The target is an ionisation energy of 3.173 eV for C (P6_3/mmc), to within 0.020 eV. The setting varied is thickness of a hydrogen-capped film with (0001) faces, and each run uses r2SCAN in the unnamed code. Runs exist for 6.2, 8.3, 10.4 and 12.5 Å only.

The search begins at 10.4 Å, with a result of 3.253 eV.

The result exceeds the target. To find the direction, a second run follows at 8.3 Å and yields 3.365 eV.

The last step went the wrong way, so the next run is on the other side, at 12.5 Å. It gives 3.181 eV.

With that, the result lies within the tolerance, and the search stops after three runs.

All runs are collected in the following table, in the order carried out.

```
thickness (Å)  ionisation energy (eV)
10.4                            3.253
8.3                             3.365
12.5                            3.181
```